The task is to find, among 17 crystals that contain bismuth, a crystal with a minimum direct gap of 4.76 eV within 0.20 eV. We use G0W0@PBE in VASP and treat the candidates one by one. The geometries rest on PBEsol, with which we relax each crystal before the calculations reported here. Each candidate comes with a known mean atomic mass, listed here.

| candidate | structure | mean atomic mass (u) |
|---|---|---|
| BiSbO4 | Cmmm | 66 |
| NaBiF6 | Fm-3m | 43 |
| HfCoBi | half-Heusler | 149 |
| Al4Bi2SbP | Pmm2 | 85 |
| YBi2IO4 | P4/mmm | 87 |
| LiMgBi | half-Heusler | 80 |
| KTi2BiO6 | P4/mmm | 44 |
| GaInBi2O6 | P-6m2 | 70 |
| Bi2SeO2 | I4/mmm | 106 |
| RbBiS2 | R-3m | 90 |
| SrMg2Bi2 | P-3m1 | 111 |
| YBiH2O4 | Pm | 45 |
| BiOF | R-3m | 81 |
| Ca2BiI | P3m1 | 104 |
| BiF3 | ReO3 type | 66 |
| Sr3BiN | Pm-3m | 97 |
| B3BiO6 | C2 | 34 |

The choice of the next candidate follows a trend seen in earlier results for crystals that contain bismuth: a higher mean atomic mass mostly comes with a smaller minimum direct gap. A first calculation, for Bi2SeO2, returns 2.07 eV. Since the result falls short of the target, the next candidate has a lower mean atomic mass. We take BiF3 (66 u) and find 4.90 eV. The result meets the target of 4.76 eV, so this crystal is the one sought.